I want to find the share of Br replaced by I at which CaBr2 (Pnnm) has a mean nearest-neighbour distance of 2.996 Å, to within 0.010 Å. The runs use PBEsol in VASP. Runs are possible only at the following settings: 0, 12.5, 62.5, 75 and 100 %.

Starting at 0 %, the calculation gives 2.870 Å. Only one direction is open now. The first run used the setting at the edge of the range and fell short, so the next run uses 62.5 %. Its result is 2.965 Å. From the last two runs, a linear estimate gives 83 %. The closest setting available is 75 %, and it gives 2.990 Å. This meets the target of 2.996 Å within the tolerance, which ends the search.